Picking one of the crystals of space group P321 by its maximum zone-centre phonon frequency without LO shift

Here the question is which crystal among 9 crystals of space group P321 reaches a maximum zone-centre phonon frequency without LO shift of 580.8 cm⁻¹, within 10.0 cm⁻¹. We calculate the maximum zone-centre phonon frequency without LO shift candidate by candidate with MACE-MPA-0 in MACE 0.3.16. Before starting, we gather the bulk modulus of each candidate from earlier calculations in the following table.

```
candidate    bulk modulus (GPa)
Ta5V5N12                    214
TiNbN2                      281
Ta5NbV2S12                  101
Ta5Cr5N12                   173
NbMoN2                      314
Ta5Nb5N12                   284
Ta5NbFe2S12                 111
Ta5W5N12                    253
NbVN2                       275
```

We can guide the search with a trend seen in earlier results for crystals of space group P321: where the bulk modulus is higher, the maximum zone-centre phonon frequency without LO shift is mostly higher as well. The calculation for NbVN2, our first candidate, yields 655.7 cm⁻¹. Since we are above the target, the next candidate should have a lower bulk modulus. We choose Ta5V5N12, whose bulk modulus is 214 GPa, and get 609.3 cm⁻¹. A straight line through the last two results puts the target at a bulk modulus of about 177 GPa. Nearest remaining: Ta5Cr5N12 (173 GPa), which gives 580.6 cm⁻¹. The search among the crystals is complete, since this one meets the target of 580.8 cm⁻¹.